## Among crystals that contain aluminium, one crystal with the wanted band gap

The aim is to find, among 12 crystals that contain aluminium, one with a band gap of 3.688 eV within 0.100 eV. Candidates are calculated one at a time with RPBE in SIESTA 5.4.2. Before these calculations, the structures were relaxed with PBEsol, which is not the method used here. For all candidates the mean atomic mass is known in advance, as listed here.

| candidate | structure | mean atomic mass (u) |
|---|---|---|
| Sr2AlBiO6 | Fm-3m | 50.72 |
| Y6AlInN8 | C2/m | 49.21 |
| AlRuBi2O6 | R-3 | 64.20 |
| GaAlN2 | P3m1 | 31.18 |
| TaAl2 | P6_222 | 78.30 |
| AlGa5As6 | P31m | 68.76 |
| TaNbAl2S8 | C2 | 48.69 |
| Al5InAs2N4 | Cm | 37.97 |
| Al2SiO5 | Cmcm | 20.26 |
| AlCuRe2 | Pmmm | 115.74 |
| AlGaIn2O6 | R3 | 42.23 |
| ScAl2GaO6 | Cm | 26.46 |

Previous calculations on crystals that contain aluminium show a tendency for the band gap to be smaller when the mean atomic mass is higher, and this informs the selection.

The search begins with AlGaIn2O6. Its band gap is calculated as 2.299 eV. The value lies below the target. The next candidate has a lower mean atomic mass: Al2SiO5, at 20.26 u, which gives 5.810 eV. From a straight line through the last two points, a mean atomic mass of about 33.54 u is expected to meet the target. GaAlN2 comes closest at 31.18 u and gives 3.098 eV. The last two results, joined by a straight line, point to a mean atomic mass near 28.80 u. The closest remaining candidate, ScAl2GaO6 (26.46 u), gives 3.735 eV. This lies within the tolerance of the target, and the crystal is the one looked for. The search ends after four runs.